Here we look for a thickness of a film with (100) faces that brings the electron affinity of BaHCl (P4/nmm) to 1.19 eV. The tolerance is 0.01 eV. The runs use PBE in ABINIT 10.8.3. Before these calculations, the structures had been relaxed with PBEsol. Only a fixed set of settings can be run: 4.3, 6.5, 8.7 and 10.9 Å.

Our first setting is 6.5 Å. It gives 1.28 eV. Too high. We do not yet know which way the setting should move. A second run at 4.3 Å gives 1.47 eV. This step took us further from the target. The next setting is 8.7 Å, on the other side. There we get 1.21 eV. We moved in the right direction but fell short. So we go on to 10.9 Å. It gives 1.19 eV. This is close enough to the target of 1.19 eV, and we stop after four runs.